**Finding the pressure that gives MgZnO2 (R3m) a chosen lattice parameter a**

For MgZnO2 (R3m) we are looking for the pressure that gives a lattice parameter a of 3.2146 Å, with a tolerance of 0.0030 Å. The calculations use PBEsol in VASP 6.6.1. The settings we can run are 0, 2, 4, 6 and 8 GPa, and those are the only ones available to us.

The first run is at 0 GPa, and it gives 3.2313 Å. Here the physics tells us where to go: pressure usually shortens the lattice parameters. Our value is too high, so we step to 4 GPa and get 3.2014 Å.

The linear estimate from the last two runs is about 2.2 GPa. We take 2 GPa, the nearest setting we have, which gives 3.2158 Å. That is within the tolerance, and the search stops after three runs.